Question: at which biaxial strain in the (110) plane does the band gap of SiO2 (rutile) reach 3.96 eV, within 0.07 eV? Calculations with PBEsol in Quantum ESPRESSO 7.5 answer it. Calculations can be done at 0, +1.5, +3 and +4.5 % and at no other settings.

The first run, at +1.5 %, gives 4.88 eV. This is above the target. With a single run the direction is unclear, so 0 % is tried next: 5.35 eV. A straight line through the two latest runs hits the target at about +4.4 %. At +4.5 %, the nearest available setting, the result is 3.92 eV. The target, 3.96 eV, is reached within tolerance, so the search ends here after three runs.